**Tuning the mean nearest-neighbour distance of Ge (P6_3/mmc) by pressure**

Calculations with PBEsol, run in VASP, were set up to find the pressure at which the mean nearest-neighbour distance of Ge (P6_3/mmc) reached 2.3933 Å, give or take 0.0030 Å. Only a fixed set of settings was available for the simulations: 0, 1.5, 3 and 6 GPa.

A first calculation at 0 GPa yielded 2.4518 Å.

The value so far was too high. Since pressure usually brings the atoms closer together, the next run used 3 GPa, which gave 2.4183 Å.

Drawing a straight line through the two latest results suggested about 5.2 GPa. The nearest setting, 6 GPa, gave 2.3916 Å.

The search stopped at 6 GPa, where the value of 2.3916 Å met the target. It had taken three runs.